## Which of the crystals of space group P-6m2 has the required Young's modulus?

Which of 9 crystals of space group P-6m2 has a Young's modulus of 254.2 GPa, to within 9.0 GPa? The Young's modulus is calculated with PET-OMat-S in UPET 0.3.1, one candidate at a time. The table below gives the formation energy of each candidate, taken from earlier calculations.

| candidate | formation energy (eV/atom) |
|---|---|
| Co2NiCu | 0.08 |
| SrCdGe | -0.42 |
| Ni2Ru2SiGe | -0.26 |
| Zr3HfN4 | -1.77 |
| V5MoN6 | -1.10 |
| ZrTaInC | -0.59 |
| TiNi6Si3Ge3 | -0.38 |
| TaNi6W | -0.18 |
| Ta4Cr3WN8 | -0.76 |

For crystals of space group P-6m2, earlier results indicate that the Young's modulus is mostly lower where the formation energy is higher. We let this steer the search.

Starting with Zr3HfN4, the calculation gives 350.3 GPa.

That is too high, so we turn to a crystal with a higher formation energy: Ta4Cr3WN8, whose formation energy is -0.76 eV/atom. It gives 410.5 GPa.

Contrary to the rule of thumb, Ta4Cr3WN8 takes us further from the target. Clearly the formation energy does not settle the matter alone, and we continue. To bring the value down, we move to TaNi6W, whose formation energy of -0.18 eV/atom is higher. Its result is 248.0 GPa.

This crystal is therefore the one we wanted, found after three runs.